Goal: find the biaxial strain in the (11-20) plane at which the band gap of AlGaIn2O6 (P-6m2) is 3.24 eV, give or take 0.02 eV. The calculations are done with HSE06@PBE in GPAW 26.7.0. All geometries were relaxed with PBEsol beforehand. The available settings are -2, -1, 0, +1 and +2 %, and no others can be run.

Our first run is at 0 %, with a result of 3.46 eV. That is too high, and from one run we cannot tell which way to go, so the second run is at +2 %. It gives 3.25 eV. This falls inside the tolerance, so the search is finished.